### Setting the band gap of Ti2O3 (R-3m) through the pressure

At what pressure does the band gap of Ti2O3 (R-3m) reach 0.446 eV, to within 0.008 eV? This is answered with a series of LDA calculations in Quantum ESPRESSO 7.5. The crystal structures were relaxed beforehand with PBE. Only the settings 0, 1.5, 3 and 6 GPa are available for runs in this workflow.

A first calculation at 6 GPa returns 0.261 eV. With the first run at the limit of the range giving too low a value, the remaining settings all lie on one side of it. Of these, 3 GPa is taken next. The result is 0.410 eV. Still short of the target, although the direction was correct. A run further on, at 1.5 GPa, returns 0.426 eV. A linear estimate from the last two results puts the target at roughly -0.4 GPa, so the next run is at 0 GPa. It gives 0.445 eV. As this falls within the tolerance, the search is complete after four runs.